**Screening crystals of three elements for a target mean nearest-neighbour distance**

Which of 16 crystals of three elements has a mean nearest-neighbour distance of 2.590 Å, within 0.050 Å? The candidates were calculated one at a time with MACE-MPA-0+D3(BJ) in MACE 0.3.16 to answer this.

Known values of the mean atomic mass for all candidates are collected in the following table.

| candidate | mean atomic mass (u) |
|---|---|
| Hf3Ge3N8 (Imm2) | 61.8 |
| SnSiO4 (Imm2) | 35.1 |
| SrTiO3 (I4/mcm) | 36.7 |
| B2PN (P-6m2) | 16.7 |
| YAl3N4 (Cmmm) | 28.2 |
| Al2CdS4 (spinel) | 42.1 |
| Y2GeI2 (R-3m) | 100.8 |
| In2SbP (P-4m2) | 95.6 |
| Li2MgO2 (P-3m1) | 14.0 |
| Ba4Te3Se (Pm-3m) | 126.4 |
| Bi4Te3Se3 (R3m) | 145.6 |
| GeSnSe4 (P-42_1m) | 84.5 |
| Ga2AsN (P3m1) | 57.1 |
| SiSnC2 (P6_3mc) | 42.7 |
| Ge2N2O (Imm2) | 37.9 |
| BiFeO3 (R3c) | 62.6 |

Earlier results for crystals of three elements show that those with a higher mean atomic mass mostly have a larger mean nearest-neighbour distance, and this guided the choice of candidates.

Bi4Te3Se3 is taken first, and its mean nearest-neighbour distance comes to 3.018 Å.

Since the result lies above the target, the next candidate has a lower mean atomic mass. It is Ba4Te3Se, at 126.4 u, and it gives 3.450 Å.

Contrary to the rule of thumb, Ba4Te3Se takes the value further from the target, which shows that the mean atomic mass does not decide everything, and the search continues. Being too high, the result leads to Hf3Ge3N8, a candidate with a lower mean atomic mass of 61.8 u. Its calculation gives 1.989 Å.

The two most recent results, joined by a straight line, point to a mean atomic mass near 88.4 u, and GeSnSe4, with 84.5 u the closest of those left, gives 2.577 Å.

This is the crystal that was sought, and the search ends here.